## ScFeBi2O6 (R3): strain normal to the plane as controlled by biaxial strain in the (0001) plane

The aim is to find the biaxial strain in the (0001) plane at which ScFeBi2O6 (R3) has a strain normal to the plane of -1.51 % (tolerance 0.20 %). Calculations were run with PBEsol in VASP. The available settings are limited to -2.4, -1.2, +1.2 and +2.4 %.

Run 1 is at +1.2 % and gives -1.01 %. The current value is too high, and a crystal that is stretched in a plane usually gets thinner across it. The search therefore continued with +2.4 %, which produced -1.86 %. Between the neighbouring settings +1.2 % and +2.4 % the result passes through -1.51 %, but no available setting lands within the tolerance. The best is +2.4 %, which gave -1.86 %. By linear interpolation the target would be reached at about +1.9 %.